## Ti3Pt3SiGe2 (P3m1): reaching a target strain normal to the plane by varying the biaxial strain in the (0001) plane

For Ti3Pt3SiGe2 (P3m1), the biaxial strain in the (0001) plane is changed until the strain normal to the plane comes to -0.414 %, within 0.080 %. Method: PBE. Program: ABINIT. Runs are available only at -1, -0.5, +0.5 and +1 %.

At +1 %, the first run gives -0.734 %.

The value is too low, and a crystal that is stretched in a plane usually gets thinner across it. So -0.5 % comes next. It gives 0.381 %.

A linear estimate from the last two runs puts the target at about +0.57 %. The next run is at +0.5 %, the nearest setting. Result: -0.371 %.

This meets the target of -0.414 %. No further runs.